We ask what biaxial strain in the (0001) plane brings the mean nearest-neighbour distance of SiGe (P3m1) to 2.422 Å, allowing a deviation of 0.001 Å. The answer is sought through calculations with r2SCAN in GPAW. Only the settings 0, +1.5, +3 and +4.5 % are open to calculation, which means that the value in question has to be located within this fixed set.

The search opens with a run at 0 %, which gives 2.404 Å.

It is known that stretching a crystal usually moves its atoms apart. With the current value too low, this fixes the side on which the search must continue, and the run with +1.5 % returned 2.415 Å.

A straight line through the last two runs reaches the target at about +2.5 %. The nearest available setting is +3 %, which gives 2.418 Å.

Drawing a straight line through the last two points, one expects the target near +5.0 %. The run at +4.5 %, the nearest setting to this, yields 2.422 Å.

With this value inside the tolerance, the search comes to an end.